The question for CdTe (zinc blende) is which share of Cd replaced by Mg puts its transverse speed of sound at 1.550 km/s, allowing 0.010 km/s either way. We find out with PBEsol calculations in VASP. Only the settings 0, 25, 50, 75 and 100 % were available for the calculations.

At 75 %, the first calculation gives 1.674 km/s.
Since the value is too high and one run leaves the direction open, we add a run at 100 %, giving 1.758 km/s.
Wrong direction, so we switch to 50 % on the other side and get 1.615 km/s.
A straight line through the last two runs reaches the target at about 27 %. The nearest available setting is 25 %, which gives 1.573 km/s.
The straight line through the last two points meets the target at roughly 11 %. At 0 %, the closest available setting, the result is 1.544 km/s.
The result is within the tolerance, so the search is complete after five runs in total.